In this protocol the biaxial strain in the (010) plane is varied until the mean nearest-neighbour distance of ScGaO3 (Cm), calculated with CHGNet 0.3.0 in the chgnet package, matches 1.9507 Å within 0.0009 Å. Only the settings -2.4, -1.6, -0.8 and 0 % are admissible in the runs, which means that the search proceeds over these values alone.

We begin at 0 %, where the calculation yields 1.9618 Å. As the current result is too high and stretching a crystal usually moves its atoms apart, the search continues on the side this indicates, with −0.8 %. That run gives 1.9570 Å. Drawing a straight line through the two most recent results, we estimate that the target is reached near −1.85 %. We therefore run at −1.6 %, the closest available setting, and obtain 1.9505 Å. The result therefore agrees with the target of 1.9507 Å within the tolerance, and no further runs are needed.

The complete sequence of runs, from the first to the last, is given in the following table.

| strain (%) | mean nearest-neighbour distance (Å) |
|---|---|
| 0 | 1.9618 |
| −0.8 | 1.9570 |
| −1.6 | 1.9505 |